### Setting the density of MgZnSn2O6 (R3) by biaxial strain in the (11-20) plane

Which biaxial strain in the (11-20) plane gives MgZnSn2O6 (R3) a density of 6.20 g/cm³? A deviation of up to 0.01 g/cm³ is accepted. The density is calculated with rigid-ion Morse in LAMMPS 22 Jul 2025. Runs are possible only at 0, +1, +2 and +3 %.

Start at +1 %. This gives 6.12 g/cm³. The value so far is too low. Since stretching a crystal usually lowers its density, the next setting is 0 %. It gives 6.20 g/cm³. That is within the tolerance, so no further run is needed. Total: two runs.